Screening crystals of space group C2/m for a given minimum direct gap

The task is to find, among 12 crystals of space group C2/m, one whose minimum direct gap is 0.406 eV to within 0.100 eV. Each candidate is calculated in turn with LDA in GPAW 26.7.0. The structures used here had already been relaxed with another method, PBE+D3(BJ).

The table below lists the mean atomic mass of each candidate, which is already known.

```
candidate  mean atomic mass (u)
AgPH2O2                    28.8
ZnCdCl4                    53.3
InAuBr4                   105.2
CuSbCl4                    54.5
BiI                       167.9
YBr3                       82.2
Mg2ZnCl6                   36.3
BiSbS3                     85.4
NbCl4                      46.9
P2TeO8                     28.9
BiBr3                     112.2
Hf3Se2S4                   91.3
```

Earlier results for crystals of space group C2/m show that those with a higher mean atomic mass mostly have a smaller minimum direct gap. We use this to guide the choice. The search starts at P2TeO8, and the minimum direct gap we obtain is 0.956 eV. Since we are above the target, we move to a higher mean atomic mass. The candidate is NbCl4 (46.9 u), and it gives 0.940 eV. To bring the result down, we pick a crystal with a higher mean atomic mass, namely CuSbCl4 at 54.5 u. The calculation gives 0.573 eV. That is too high, so we turn to a crystal with a higher mean atomic mass: YBr3, with 82.2 u. It gives 3.369 eV. With YBr3, the result moved away from the target although the mean atomic mass pointed the other way. We take this into account and go on. Since we are above the target, we move to a higher mean atomic mass. The candidate is BiI (167.9 u), and it gives 0.443 eV. So this crystal fits the target within the tolerance, and we stop here.